Calculations with GFN1-xTB in tblite 0.8.0 determine the biaxial strain in the (110) plane at which ScGa3N4 (Pm-3m) has a volume per atom of 9.881 Å³, to within 0.010 Å³. Runs are available only at 0, +0.5, +1 and +1.5 %.

At 0 % the result is 9.724 Å³. The result so far is too low, and stretching a crystal usually gives it more volume. This points to +0.5 %, which gives 9.800 Å³.

The last two runs, joined by a straight line, put the target near +1.03 %. The run at +1 %, the closest setting available, gives 9.881 Å³. The target is 9.881 Å³, and this result is within tolerance. The search ends after three runs.

Complete run log, in sequence:

```
strain (%)	volume per atom (Å³)
0	9.724
0.5	9.800
1	9.881
```